I want the pressure at which the shear modulus of ZrCo2Si2 (I4/mmm) reaches 127.24 GPa, within 2.00 GPa. I calculate it with PBEsol in VASP 6.6.1. I have no settings other than 0, 5, 10, 15 and 20 GPa to work with.

At 0 GPa the result is 117.79 GPa. I started at one end of the available settings and the value was too low. Every remaining setting lies on one side. With 10 GPa the value is 133.92 GPa. The last two points, joined by a straight line, put the target near 5.9 GPa. Closest available: 5 GPa. It gives 126.20 GPa. This result is within the tolerance, so no further runs are needed.